Which of 8 crystals that contain potassium has a minimum direct gap of 5.72 eV, within 0.09 eV? The minimum direct gap is calculated with B3LYP in VASP 6.6.1 for one candidate at a time. The structures entering these calculations are those obtained earlier by relaxation with PBE. The following table gives the known mean atomic mass of every candidate.

```
candidate,structure,mean atomic mass (u)
KZrCuS3,Cmcm,48
K2BrCl,P4/mmm,48
KScZr2O6,Amm2,36
KCaCO3F,P-6m2,23
KCdCO3F,P-6m2,33
KSrCO3F,P-6m2,29
KPbCO3F,P-6m2,46
K3PBr6,Fm-3m,63
```

Previous results for crystals that contain potassium show mean atomic mass and minimum direct gap mostly moving in opposite directions, those with a higher mean atomic mass having a smaller minimum direct gap. This guides the selection. K3PBr6 is taken first, with a result of 3.75 eV. This is too low, so a crystal with a lower mean atomic mass comes next: KPbCO3F, with a mean atomic mass of 46 u. It gives 5.38 eV. Since the value is too low, KScZr2O6 is chosen next for its lower mean atomic mass of 36 u. It yields 5.71 eV. This crystal meets the target, and the search ends after three runs.